This report covers a search for the share of O replaced by S that gives Zr2HfTiO8 (C222) a mean nearest-neighbour distance of 2.0403 Å within 0.0030 Å, based on SevenNet-l3i5 calculations in SevenNet 0.13.0. The search is confined to 0, 25, 50, 75 and 100 %, since runs are possible at these settings only.

The first run, at 75 %, gives 2.2168 Å. The result lies above the target. A second run at 25 % is made to find the direction and yields 2.0382 Å.

That meets the target of 2.0403 Å within the set tolerance, so no further runs are needed. Interpolation gives approximately 25.6 % for an exact value of 2.0403 Å.